We search among 8 crystals that contain lead for a crystal with a minimum direct gap of 0.60 eV, within 0.07 eV. We calculate the minimum direct gap for one candidate at a time with PBE in SIESTA. For every candidate, the mean atomic mass is already known and appears in the table below.

```json
[
  {"candidate": "ZnCdPb6Se8", "structure": "P2/m", "mean atomic mass (u)": 128},
  {"candidate": "SrZr3Pb2O9", "structure": "P4/mmm", "mean atomic mass (u)": 61},
  {"candidate": "HfTa2PbSe8", "structure": "Cm", "mean atomic mass (u)": 115},
  {"candidate": "TaAlPb2O6", "structure": "P4/mmm", "mean atomic mass (u)": 72},
  {"candidate": "Si4GePbN8", "structure": "R3m", "mean atomic mass (u)": 36},
  {"candidate": "KPbCO3F", "structure": "P-6m2", "mean atomic mass (u)": 46},
  {"candidate": "Ta2Pb2O7", "structure": "Fd-3m", "mean atomic mass (u)": 81},
  {"candidate": "LaScPbO4", "structure": "I4mm", "mean atomic mass (u)": 65}
]
```

The choice of candidates follows a trend seen in earlier results for crystals that contain lead. In these, a higher mean atomic mass usually comes with a smaller minimum direct gap.

1. The first candidate is Ta2Pb2O7, whose minimum direct gap comes out at 1.66 eV.
2. To bring the value down, we move to HfTa2PbSe8, which has a higher mean atomic mass (115 u). Its result is 0.83 eV.
3. From a straight line through the two most recent results, the target corresponds to a mean atomic mass of about 124 u. The closest remaining crystal is ZnCdPb6Se8 (128 u), with a result of 0.57 eV.

This crystal fulfils the criterion, which concludes the search.